Which pressure gives Zr2SiC (Pmmn) a mean nearest-neighbour distance of 2.3571 Å, within 0.0009 Å, is the question here, and calculations with PBE in GPAW settle it. Only the settings 0, 1.5, 3 and 4.5 GPa enter the calculations, so the answer must come from among them.

We begin at 0 GPa and obtain 2.3752 Å. The current result is too high, and pressure usually brings the atoms closer together. The next run therefore uses 3 GPa and yields 2.3630 Å.

The two most recent runs define a straight line that meets the target at about 4.5 GPa. The run at 4.5 GPa, the nearest available setting, gives 2.3572 Å. The value now falls within the tolerance, which ends the search after three runs.